### On the strain along [001] under uniaxial stress required for a given c-axis Drude plasma energy of RuO2 (rutile)

This section seeks the strain along [001] under uniaxial stress that brings the c-axis Drude plasma energy of RuO2 (rutile) to 3.24 eV within 0.01 eV, using a series of r2SCAN calculations in the unnamed plane-wave code. The set of settings at which calculations were possible is limited to -1, -0.5, 0, +0.5 and +1 %.

The first calculation, at -1 %, gives 3.38 eV. A value that is too high at an extreme setting leaves only one direction open. Accordingly, 0 % was examined next, and it gave 3.29 eV. A straight line through the last two results reaches the target at about +0.56 %. The nearest available setting is +0.5 %, which gives 3.23 eV. This value meets the target of 3.24 eV within the tolerance, so no further runs are required.